Search for a given bulk modulus among crystals of space group I-4m2

The search looked for a bulk modulus of 111.3 GPa, within 2.0 GPa, among 9 crystals of space group I-4m2. Each candidate was calculated in turn in UPET 0.3.1 at the PET-MAD-S 1.6+D3(BJ) level. Below, each candidate is listed with its volume per atom, taken from earlier calculations.

```
candidate  volume per atom (Å³)
AlGa2As3                  22.50
In3As2P                   27.09
Al2InAs3                  24.27
AlGa2Sb3                  28.64
Mg3Te2Se                  30.54
In5SbAs4                  29.18
Lu2ScInN4                 12.43
AlGa2P3                   20.04
Ga8P5N3                   16.42
```

Earlier results for crystals of space group I-4m2 showed that those with a larger volume per atom mostly had a lower bulk modulus, and this guided the choice of candidates.

1. The calculation for AlGa2Sb3, the starting candidate, gave 51.7 GPa.
2. Since the value fell short of the target, the next candidate was AlGa2As3, with a smaller volume per atom of 22.50 Å³. Its result was 67.4 GPa.
3. To raise the value, Ga8P5N3 was calculated next, its volume per atom being 16.42 Å³ and thus smaller. The result was 110.6 GPa.

As this crystal met the target of 111.3 GPa, it was taken as the result of the search.